A search of crystals of four elements for a given mean nearest-neighbour distance

The target is a mean nearest-neighbour distance of 2.43 Å, within 0.03 Å, among 15 crystals of four elements. Calculations with PBEsol in VASP were done for one candidate at a time.

The mean atomic mass was already available for all the candidates and is listed below.

```
candidate    structure  mean atomic mass (u)
CdPtRhBi         F-43m                 154.8
GaSbPN            P3m1                  59.1
Ni2Cu3AgSn2         Pm                  81.7
Sc3InBN5          I4mm                  33.1
SrEuVO4           I4mm                  50.6
AlFePdRh          Pmmm                  73.0
Ti2Cr2CN3         Cmmm                  31.7
MgCdTeSe          Pmm2                  85.8
LiCuAgS2         I-4m2                  48.5
Ca2ZnCl2O2      I4/mmm                  35.5
LuScTa2O8           C2                  59.2
MgCdTeS            R3m                  74.1
Mg2Co3Ni3C2      P-4m2                  42.6
ZnIn2SnP4         Pmm2                  67.2
Sc3Ga3WO12          R3                  37.9
```

The choice of candidates was guided by earlier results for crystals of four elements, in which a higher mean atomic mass is mostly accompanied by a larger mean nearest-neighbour distance.

1. The calculation for AlFePdRh, the first candidate, gives 2.58 Å.
2. The value is above the target, so the next candidate has a lower mean atomic mass. This is GaSbPN (59.1 u), which gives 2.02 Å.
3. Based on a straight line through the last two results, the mean atomic mass needed is about 69.3 u. The closest remaining candidate is ZnIn2SnP4 (67.2 u), giving 2.45 Å.

The result is within the tolerance of the target, which means this is the crystal being looked for. The search took three runs.